Using r2SCAN+D3(BJ) in GPAW 26.7.0, candidates among 10 crystals that contain nitrogen are calculated one by one until one has a minimum direct gap within 0.2 eV of 3.8 eV. All structures come from an earlier relaxation with PBEsol, a different method.

Each candidate's mean atomic mass is listed here:

```
candidate	mean atomic mass (u)
Ga6PN5 (Cm)	43.3
Zn2SiGeN4 (Pc)	35.9
Al2GaN3 (P3m1)	27.6
MgSiN2 (R-3m)	20.1
ZnGa6SiN8 (Pm)	39.0
MgSiN2 (Pna2_1)	20.1
GaAlN2 (P-4m2)	31.2
GaIn3N4 (Pm)	58.8
AlNO4 (I-4)	17.5
ZnGeN2 (I-42d)	41.5
```

Earlier results for crystals that contain nitrogen show that those with a higher mean atomic mass mostly have a smaller minimum direct gap. This guides the choice of the next candidate. The search begins with MgSiN2 (R-3m), which gives 6.0 eV. To bring the value down, Zn2SiGeN4 is taken next, since its mean atomic mass is higher (35.9 u). The result is 3.3 eV. From the last two results, a linear estimate points to a mean atomic mass of about 33.0 u. Of the remaining crystals, GaAlN2, at 31.2 u, is nearest. It gives 3.5 eV. A straight line through the last two results puts the target at a mean atomic mass of about 24.2 u. Of the crystals left, Al2GaN3 comes nearest (27.6 u) and gives 3.7 eV. The search therefore ends here, after four runs, with the crystal that reaches 3.8 eV.